The aim is to identify, among 9 crystals of three elements, a crystal whose effective hole mass is 1.019 mₑ within 0.040 mₑ. Candidates are calculated sequentially with PBEsol, using Quantum ESPRESSO 7.5. The table below lists the band gap of each candidate, taken from earlier calculations.

```
candidate	structure	band gap (eV)
Cu4BrCl3	P-43m	0.5
Na2TeBr6	Fm-3m	1.7
Zn4TeSe3	P3m1	0.5
Pb2OF5	C2/m	0.9
LiInO2	P-6m2	0.6
Ba2Hf7Se16	R-3	1.1
Li8PtO6	R-3	2.2
Cd2SeS	P-4m2	0.7
Al4Sb3As	I-42m	1.0
```

For crystals of three elements, earlier results indicate that the effective hole mass is mostly larger where the band gap is larger. This trend is used to select the next candidate.

Na2TeBr6 is calculated first. Its effective hole mass is 1.292 mₑ. The result is too high. The next candidate therefore has a smaller band gap: Ba2Hf7Se16, at 1.1 eV, which gives 1.014 mₑ. With this result the target of 1.019 mₑ is met within the tolerance, and the search among the crystals ends here.